# Identifying, among crystals of space group Pm-3m that contain boron, a crystal with a specified density of states near the Fermi level

To find a crystal with a density of states near the Fermi level of 0.14 states/eV per atom, within 0.03 states/eV per atom, among 12 crystals of space group Pm-3m that contain boron, the candidates are calculated successively with PBE in Quantum ESPRESSO 7.5.

The volume per atom of each candidate is known from earlier calculations and is listed below.

```
candidate  volume per atom (Å³)
YAg3B                      18.1
Sc3InB                     20.6
YPt3B                      16.3
LaPd3B                     17.2
ZnNi3B                     11.1
Mg3InB                     20.1
AlFe3B                     11.1
La3AlB                     29.7
YRh3B                      14.8
LaB6                       10.2
YB6                         9.8
Ga3InB                     18.5
```

The choice is guided by a trend in earlier results for crystals of space group Pm-3m that contain boron: those with a larger volume per atom mostly show a higher density of states near the Fermi level.

The search begins with Ga3InB, whose density of states near the Fermi level is calculated to be 0.49 states/eV per atom. Since the value exceeds the target, the next candidate should have a smaller volume per atom. The choice falls on ZnNi3B (11.1 Å³), which gives 0.71 states/eV per atom. The outcome for ZnNi3B runs against the guiding tendency and takes the value further from the target. The volume per atom is therefore an imperfect guide, and the search goes on. To lower the result, the search moves to a smaller volume per atom, selecting YB6 (9.8 Å³). The value obtained is 0.12 states/eV per atom. The result matches the target of 0.14 states/eV per atom, so this crystal is the one sought.